**TiTaRu2 (P4/mmm): finding the biaxial strain in the (001) plane that gives the wanted mean nearest-neighbour distance**

Using PET-MAD-S 1.6 in UPET 0.3.1, I searched for the biaxial strain in the (001) plane at which TiTaRu2 (P4/mmm) has a mean nearest-neighbour distance of 2.7072 Å, within 0.0010 Å. As for the grid, it covers -1, -0.5, 0, +0.5 and +1 % and nothing in between, since no other settings could be run.

Starting at 0 %, the result is 2.6985 Å. The value so far is too low. Since stretching a crystal usually moves its atoms apart, the next setting to try is +1 %, which gave 2.7098 Å.

The runs at 0 % and +1 % fall on either side of the target. Going to +0.5 %, between the two, gives 2.7040 Å. In the end no available setting works. The target, 2.7072 Å, lies between the results of the neighbouring settings +0.5 % and +1 %, and both fall outside the tolerance. +1 % is closest, at 2.7098 Å, and a straight-line estimate between the two puts the target near +0.78 %.